LaInAg2 (Heusler): lattice parameter a against share of In replaced by Mg

Runs with PBE in the unnamed plane-wave code are used to find the share of In replaced by Mg at which LaInAg2 (Heusler) reaches a lattice parameter a of 7.274 Å. A deviation of up to 0.001 Å is accepted. Runs are possible only at 0, 25, 50, 75 and 100 %.

A run at 25 % comes first. It gives 7.257 Å. This lies below the target. A second run at 75 % should show which way to go. It yields 7.270 Å. A straight line through the last two runs reaches the target at about 90 %. The nearest available setting is 100 %. It gives 7.274 Å. This is within the tolerance of the target, 7.274 Å. The search ends here, after three runs.